Which of the crystals that contain indium has the wanted formation energy?

This example searches among 10 crystals that contain indium. The goal is a formation energy of -0.52 eV/atom, within 0.03 eV/atom. Each run calculates one candidate with PET-OMat-S in UPET. We already know the mean nearest-neighbour distance of every candidate from earlier calculations. The values are as follows.

| candidate | structure | mean nearest-neighbour distance (Å) |
|---|---|---|
| GaIn2N3 | P3m1 | 2.071 |
| Al3GaIn2N6 | P3m1 | 1.949 |
| Al2Ga3InN6 | P31m | 1.947 |
| InNiAu2Sn | P3m1 | 2.740 |
| Y4AlInN6 | P3m1 | 2.164 |
| AlGaIn4N6 | Cm | 2.053 |
| InFeCo2 | Heusler | 2.586 |
| In3AsP2 | Pm | 2.594 |
| InNi3AgBi | P-6m2 | 2.653 |
| Ga2InAs3 | P6_3mc | 2.525 |

To choose, we look at earlier results for crystals that contain indium. There, a higher formation energy mostly goes with a larger mean nearest-neighbour distance.

We start with AlGaIn4N6. The result is -0.26 eV/atom.

The result lies above the target. So we turn to Al2Ga3InN6, which has a smaller mean nearest-neighbour distance of 1.947 Å. Its value is -0.73 eV/atom.

A linear estimate from the last two results gives a mean nearest-neighbour distance of about 1.994 Å. Among the crystals left, Al3GaIn2N6 is nearest, at 1.949 Å. There we get -0.71 eV/atom.

Summary of the search. Lower bound on the mean nearest-neighbour distance: 1.949 Å. Upper bound: 2.053 Å. Both bounds follow from the results so far and the search rule. Untried candidates in this range: none. Closest result: Al3GaIn2N6, with -0.71 eV/atom.